### Finding the pressure at which Mg2C3 (Pnnm) reaches a target refractive index at 193 nm

Goal: find the pressure that gives Mg2C3 (Pnnm) a refractive index at 193 nm of 1.697, to within 0.010. Method: PBEsol in GPAW. The setting is limited to a fixed set. It can take 0, 3, 6 and 12 GPa, and nothing in between.

First run: 3 GPa. Result: 1.767. That is above the target. A single run cannot tell the direction, so we also try 0 GPa. It gives 1.849.

The linear estimate from the last two runs is about 5.6 GPa. We take 6 GPa, the closest available setting. The result is 1.699. Close enough. The search stops after three runs.